We search for the pressure that brings the density of Hf3C2 (P6_3/mmc) to 12.688 g/cm³ within 0.020 g/cm³, using r2SCAN in GPAW. Runs are available at 0, 1.5, 3 and 6 GPa and at no other setting.

The search begins at 0 GPa, which gives 12.224 g/cm³.
It is known that pressure raises the density. As the present result is too low, the search continues with 3 GPa and finds 12.464 g/cm³.
The last two runs define a straight line that hits the target at about 5.8 GPa. We calculate at the nearest available setting, 6 GPa, which gives 12.691 g/cm³.
This falls inside the tolerance, and no further run is needed.

All runs described so far appear below, listed in the order of execution.

```
pressure (GPa)  density (g/cm³)
0                        12.224
3                        12.464
6                        12.691
```